Screening crystals of three elements by longitudinal speed of sound

Goal of this workflow: among 10 crystals of three elements, find one whose longitudinal speed of sound is within 0.200 km/s of 3.768 km/s. The candidates are calculated one at a time in MACE at the MACE-MPA-0 level.

Earlier calculations give the mean nearest-neighbour distance of all candidates, collected in the following table.

| candidate | structure | mean nearest-neighbour distance (Å) |
|---|---|---|
| Mo6SiAs | Pm-3 | 2.5319 |
| Zr3CN2 | I4/mmm | 2.3017 |
| Sr3SnO | Pm-3m | 2.7941 |
| Cu4AgSn | C2 | 2.6550 |
| Mg4TeS3 | P3m1 | 2.5179 |
| ZrCrN2 | P4/mmm | 2.1843 |
| In2SeS | P4/nmm | 2.8280 |
| LaLuSe3 | Pnma | 2.8118 |
| Ge3Pb2C | P3m1 | 2.3338 |
| Nb2AlGa5 | Cmmm | 2.6731 |

For crystals of three elements, earlier calculations suggest that as mean nearest-neighbour distance rises, longitudinal speed of sound tends to fall. The choice of the next candidate follows this trend.

To begin, we calculate Zr3CN2 and obtain 8.251 km/s. We need to come down, so we try In2SeS, whose mean nearest-neighbour distance of 2.8280 Å is larger. The calculation gives 2.865 km/s. Going by a straight line through the last two points, the target should sit at a mean nearest-neighbour distance of about 2.7398 Å. The best match still available is Sr3SnO, with 2.7941 Å. Its result is 4.461 km/s. Above target. Going to a larger mean nearest-neighbour distance, we calculate LaLuSe3 (2.8118 Å) and get 3.652 km/s. Since the value is within the tolerance, this is the crystal the search was meant to find.